At which biaxial strain in the (110) plane does the maximum zone-centre phonon frequency without LO shift of LiCl (rock salt) come to 195.1 cm⁻¹, within 3.0 cm⁻¹? Calculations with PBEsol in VASP answer this. The settings that can be run are -3, -1.5, 0, +1.5 and +3 %, and nothing in between.

The first run, at 0 %, gives 208.6 cm⁻¹. The value is too high. One run alone does not tell the direction, so we try −1.5 % next and get 242.6 cm⁻¹. The last step went the wrong way, so the next run is at +1.5 %, on the other side. It gives 203.5 cm⁻¹. The last step went the right way but not far enough, so the next run is at +3 %. It gives 196.5 cm⁻¹. This result lies within the tolerance, and the search ends here.